## Finding the thickness of a film with (001) faces at which TiSi2 (Fddd) reaches a chosen mean nearest-neighbour distance

Using the unnamed code with PBEsol, several runs were made to find the thickness of a film with (001) faces at which TiSi2 (Fddd) has a mean nearest-neighbour distance of 2.506 Å, allowing a difference of 0.001 Å. It should be kept in mind that runs are possible only at 4.2, 8.5, 12.7 and 17 Å.

A first run is made at 17 Å, and it gives 2.508 Å.

Since the first result was too high and it came from the setting at the very end of the range, the search had to move in the only direction left. This led to 8.5 Å, which gave 2.498 Å.

Since the target falls between the values at 8.5 Å and 17 Å, a run is made at 12.7 Å, which lies in between. This gives 2.506 Å.

This meets the target of 2.506 Å within the tolerance, and the search ends.